Calculations with PBE+D3(BJ) in VASP determine at which pressure the lattice parameter c of ZnSnO2 (P4mm) reaches 4.4411 Å within 0.0100 Å. Calculations are available only at 0, 0.5, 1, 1.5 and 2 GPa.

The first run, at 1 GPa, gives 4.2806 Å. The value so far is too low. Since pressure usually shortens the lattice parameters, the next setting is 0.5 GPa, which gives 4.3527 Å. A linear estimate from the last two runs puts the target at about −0.11 GPa. The nearest setting available is 0 GPa, which gives 4.4379 Å. This is within tolerance of the target, and the search ends.